The question is at which share of Te replaced by S the shear modulus of Cd4Te3Se (Amm2) reaches 38.2 GPa, within 0.8 GPa. This can be answered with calculations using Stillinger-Weber in LAMMPS 22 Jul 2025. The set of settings is fixed at 0, 33.3, 66.7 and 100 %, and runs outside that set are not possible.

I started at 33.3 %, which gives 25.3 GPa.

This is too low. One run does not show which direction to move in, so the second run is at 0 %, giving 22.0 GPa.

Since the value moved away from the target, the next run is at 100 %, in the opposite direction. It gives 38.6 GPa.

That falls within the tolerance around the target, which ends the search.

Exactly 38.2 GPa would lie at about 98.0 %, judging by interpolation between the runs.